Finding a crystal with a wanted bulk modulus among crystals that contain tin

The task is to pick from 15 crystals that contain tin the one whose bulk modulus is 134.60 GPa, to within 4.00 GPa. Each candidate in turn is calculated with PET-OMat-S, using UPET. Earlier calculations give the volume per atom of each candidate:

\begin{tabular}{lrr}
\hline
candidate & structure & volume per atom (Å³) \\
\hline
InCuAg4Sn2 & Pm & 20.025 \\
InAuSn3 & Cc & 26.149 \\
Sn9Pb & C2 & 28.991 \\
Cu2Ag3PdSn2 & Pm & 17.251 \\
AuPd3Sn4 & C2/m & 21.376 \\
Ag2PdSn & P3m1 & 19.215 \\
Pt2WSnS8 & C2/m & 22.234 \\
V12Si2GeSn & Fm-3 & 13.729 \\
AgSn3 & I4/mmm & 25.326 \\
SiGe2Sn & P-4m2 & 25.694 \\
Sc4Au4Ge3Sn & P-43m & 21.291 \\
Ti4GeSn2C & Pm & 19.276 \\
CdCo2SnO6 & R3 & 10.923 \\
Ni2AgSn & Heusler & 14.707 \\
Li2AlGa2Sn & Cm & 19.764 \\
\hline
\end{tabular}

A guide for crystals that contain tin: when the volume per atom is larger, the bulk modulus is mostly lower. Earlier results show this.

The first candidate is AgSn3. Its bulk modulus comes out as 55.41 GPa.

The value is too low. Next comes Cu2Ag3PdSn2, whose volume per atom is smaller, at 17.251 Å³. It gives 93.14 GPa.

The result falls short of the target, so a smaller volume per atom is needed. CdCo2SnO6 has 10.923 Å³ and gives 152.21 GPa.

A straight line through the last two results puts the target at a volume per atom of about 12.810 Å³. The closest remaining candidate is V12Si2GeSn, at 13.729 Å³. It gives 163.14 GPa.

The rule of thumb failed for V12Si2GeSn. Its result is further from the target, so volume per atom is not the whole story. The search continues. We need to come down, so we choose Ni2AgSn, whose volume per atom is larger, at 14.707 Å³. This gives 133.36 GPa.

This crystal fits. No further candidate is needed.